Finding a crystal with the wanted formation energy among crystals of space group F222

Which of 16 crystals of space group F222 has a formation energy of -0.4641 eV/atom, within 0.0600 eV/atom? We calculate the formation energy one candidate at a time with PBE in VASP 6.6.1. From earlier calculations, the mean nearest-neighbour distance is already known for every candidate:

\begin{tabular}{lr}
\hline
candidate & mean nearest-neighbour distance (Å) \\
\hline
NbAl4Mo & 2.696 \\
HfNiSi2Ge2 & 2.685 \\
Cd2NiAuPb2 & 2.883 \\
TiWSi4 & 2.515 \\
VAlCu4O6 & 2.000 \\
HfCoNiSi2 & 2.369 \\
Na4SeSO8 & 1.811 \\
TiNbAl4 & 2.750 \\
TaNiSi4 & 2.592 \\
GaIn3Te2Se2 & 2.915 \\
HfNbGe4 & 2.691 \\
HfNbSi4 & 2.595 \\
TiNbSi2Ge2 & 2.595 \\
ZrHfSi4 & 2.651 \\
ZrSiO4 & 1.741 \\
TiAl4Mo & 2.693 \\
\hline
\end{tabular}

In earlier results for crystals of space group F222, the ones whose mean nearest-neighbour distance is larger mostly have a formation energy that is higher, so the mean nearest-neighbour distance is a useful guide here. Our first calculation is for HfNiSi2Ge2 and gives -0.0720 eV/atom. Being too high, this points towards a smaller mean nearest-neighbour distance. The candidate TaNiSi4, with a mean nearest-neighbour distance of 2.592 Å, gives -0.0726 eV/atom. The value lies above the target, and HfCoNiSi2, whose mean nearest-neighbour distance of 2.369 Å is smaller, is tried next. The result is -0.7440 eV/atom. From a straight line through the last two results, the target lies at a mean nearest-neighbour distance of about 2.462 Å. The best match left is TiWSi4, with 2.515 Å, and it gives -0.4255 eV/atom. This crystal meets the requirement, which finishes the search after four runs.